Which of 10 crystals of three elements has a minimum direct gap of 2.33 eV, to within 0.10 eV? To find out, the minimum direct gap is calculated for one candidate at a time with LDA in the unnamed plane-wave code. Earlier calculations already give the formation energy of each candidate, as the table below shows.

\begin{tabular}{lrr}
\hline
candidate & structure & formation energy (eV/atom) \\
\hline
PbZrO3 & cubic perovskite & -2.72 \\
Al2GaP3 & P3m1 & -0.54 \\
Zr3HfO8 & P-4m2 & -3.81 \\
ScInN2 & P3m1 & -1.06 \\
AlB5N6 & P-6m2 & -0.96 \\
Zn5CdSe6 & P3m1 & -0.63 \\
LiInO2 & P6\_3/mmc & -1.88 \\
Sc3GaO6 & R3 & -3.44 \\
CePdSn & half-Heusler & -0.75 \\
AlAgTe2 & I-42d & -0.30 \\
\hline
\end{tabular}

The choice is guided by what earlier results show for crystals of three elements: those with a higher formation energy mostly have a smaller minimum direct gap.

Beginning with Sc3GaO6, we obtain a minimum direct gap of 4.44 eV. Too high, so we turn to a higher formation energy, choosing ScInN2 (-1.06 eV/atom), which gives 1.16 eV. Joining the last two results with a straight line gives a formation energy of about -1.91 eV/atom for the target, and among the remaining crystals LiInO2 (-1.88 eV/atom) lies nearest. Its result is 1.97 eV. Since the value is below the target, a crystal with a lower formation energy comes next. PbZrO3, whose formation energy is -2.72 eV/atom, yields 2.36 eV. With that result, the search has found its crystal, after four runs.